Screening crystals with the cubic perovskite structure for a wanted mean nearest-neighbour distance

Question: which of 14 crystals with the cubic perovskite structure has a mean nearest-neighbour distance of 3.1098 Å, within 0.0400 Å? The mean nearest-neighbour distance is calculated for one candidate at a time, with PBEsol in VASP 6.6.1.

Listed below is the mean atomic mass of every candidate, known in advance.

| candidate | mean atomic mass (u) |
|---|---|
| LaCrO3 | 47.8 |
| SrHfS3 | 72.5 |
| LiWO3 | 47.8 |
| CaTaO3 | 53.8 |
| CsSnBr3 | 98.3 |
| CsSrCl3 | 65.4 |
| RbMnH3 | 28.7 |
| NaZnH3 | 18.3 |
| SrHfO3 | 62.8 |
| ZnTlF3 | 65.4 |
| CsTiI3 | 112.3 |
| SrHfSe3 | 100.6 |
| ErVO3 | 53.2 |
| VPbO3 | 61.2 |

Earlier results for crystals with the cubic perovskite structure show that those with a higher mean atomic mass mostly have a larger mean nearest-neighbour distance. This guides the choice. For SrHfSe3, taken first, the mean nearest-neighbour distance is 2.7857 Å. The result lies below the target. The next candidate therefore has a higher mean atomic mass: CsTiI3, at 112.3 u, which gives 3.0838 Å. Close enough to 3.1098 Å, so this crystal is the answer. Stopped after two runs.